**Dependence of the in-plane stress of TiO2 (Pbca) on biaxial strain in the (001) plane**

The search determines the biaxial strain in the (001) plane at which the in-plane stress of TiO2 (Pbca) reaches −3.49 GPa to within 0.50 GPa, using PBEsol calculations in GPAW. The runs are restricted to -1.5, -0.75, +0.75 and +1.5 %.

The search starts at +1.5 %, with 4.60 GPa. With the current value too high, the search moves to +0.75 %, because more stretching needs more tensile stress. This setting gives 2.30 GPa. Continuing in the same direction to −1.5 % gives −4.71 GPa. With the target bracketed by −1.5 % and +0.75 %, a run at −0.75 % yields −2.33 GPa. The target of −3.49 GPa lies between the results for the adjacent settings −1.5 % and −0.75 %, neither of which is within the tolerance. The search therefore ends without a match. The nearest result, −2.33 GPa, belongs to −0.75 %, and linear interpolation places the target at about −1.12 %.

The following table lists all runs in chronological order.

```
strain (%)  in-plane stress (GPa)
1.5                          4.60
0.75                         2.30
−1.5                        −4.71
−0.75                       −2.33
```